For MoB (Cmcm), the task is to find the biaxial strain in the (010) plane at which the maximum zone-centre phonon frequency without LO shift comes to 686.59 cm⁻¹, give or take 2.00 cm⁻¹. The runs were done with PBEsol in the unnamed plane-wave code. Since the calculations can only be done at -0.5, 0, +0.5 and +1 %, the question really comes down to which of these settings gets closest.

Starting at +1 %, the value is 670.25 cm⁻¹. Starting at an extreme setting has a useful consequence here: the value was too low, so every remaining candidate lies on the same side. The next run used +0.5 % and returned 685.86 cm⁻¹. This result is within the tolerance, which ends the search.